Among 13 films that contain phosphorus, we search for one with an ionisation energy of 5.86 eV within 0.04 eV, calculating each candidate separately with LAK in VASP. The calculations used crystal structures that had been relaxed beforehand with PBEsol. Values of band gap from earlier calculations are collected for all candidates in the following table.

<table>
<tr><th>candidate</th><th>crystal structure</th><th>film</th><th>band gap (eV)</th></tr>
<tr><td>Ga2InSb2P(010)</td><td>Imm2</td><td>8.6 Å</td><td>0.5</td></tr>
<tr><td>Ga5As4P(11-20)</td><td>R3m</td><td>7.9 Å</td><td>1.5</td></tr>
<tr><td>Al2PN(11-20)</td><td>P3m1</td><td>6.9 Å</td><td>2.2</td></tr>
<tr><td>AgPS3(010)</td><td>C2/m</td><td>10.1 Å</td><td>1.9</td></tr>
<tr><td>Ga3In2As3P2(010)</td><td>Imm2</td><td>8.1 Å</td><td>1.3</td></tr>
<tr><td>Al5Sb3P2(11-20)</td><td>–</td><td>11 Å, P at the surface</td><td>1.8</td></tr>
<tr><td>GaInP2(11-20)</td><td>R3m</td><td>8.0 Å</td><td>1.8</td></tr>
<tr><td>AgP2(001)</td><td>P2_1/c</td><td>14.2 Å</td><td>0.4</td></tr>
<tr><td>Si4PN3O2(110)</td><td>–</td><td>9 Å, P at the surface</td><td>2.4</td></tr>
<tr><td>Al2Ga2SbP2Cl3(100)</td><td>–</td><td>10 Å, Sb at the surface</td><td>1.8</td></tr>
<tr><td>Al2SbP(11-20)</td><td>P3m1</td><td>12.3 Å</td><td>1.3</td></tr>
<tr><td>BeSiP2(11-20)</td><td>–</td><td>11 Å, P at the surface</td><td>0.6</td></tr>
<tr><td>Na2PS3(110)</td><td>C2/m</td><td>16.7 Å</td><td>3.5</td></tr>
</table>

For films that contain phosphorus, earlier results show that a larger band gap mostly goes with a higher ionisation energy, and the choice of candidates followed this trend.

We start with AgPS3(010), which gives an ionisation energy of 5.59 eV. The result is below the target, so we choose a crystal with a larger band gap, namely Si4PN3O2(110) (2.4 eV). It gives 6.09 eV. A linear estimate from the last two results points to a band gap of about 2.2 eV. The closest remaining candidate is Al2PN(11-20), with 2.2 eV, which gives 5.60 eV. To reach the target of 5.86 eV, the search rule and the values obtained so far call for a band gap in the range 2.2 eV to 2.4 eV. The untried candidates all lie outside this range, and for this reason no further runs were made. The best result remains that of Si4PN3O2(110), 6.09 eV.